Using LDA in CP2K, I calculate the band gap of one candidate at a time until one of 12 crystals that contain zinc reaches 0.325 eV, within 0.070 eV. I start from the formation energy of each candidate, known from earlier calculations:

```
candidate   structure  formation energy (eV/atom)
ZnCdSn2O6          R3                     −1.6540
Zn6Te3SeS2      P-4m2                     −0.5861
Mg3ZnSe4         R-3m                     −0.9996
ZnHgSe2          P3m1                     −0.4065
Zn3CdSeS3        P3m1                     −0.7842
ZnCd5SeS5          P2                     −0.6806
Mg3ZnTe4           Cm                     −0.7030
ZnS            P6_3mc                     −0.9447
ZnGeSb2         I-42d                      0.0186
ZnGeS2           R-3m                     −0.4876
Zn5CdAs4        P-42m                      0.1050
ZnPbSe2            Cm                     −0.3712
```

Earlier results on crystals that contain zinc link a higher formation energy to a smaller band gap in most cases, and I rely on that when picking candidates. I begin the search with Zn3CdSeS3 and obtain a band gap of 1.242 eV. The result lies above the target. Next I take ZnPbSe2, with a higher formation energy of −0.3712 eV/atom, and obtain 0.335 eV. This crystal meets the requirement, so no further candidates need to be checked.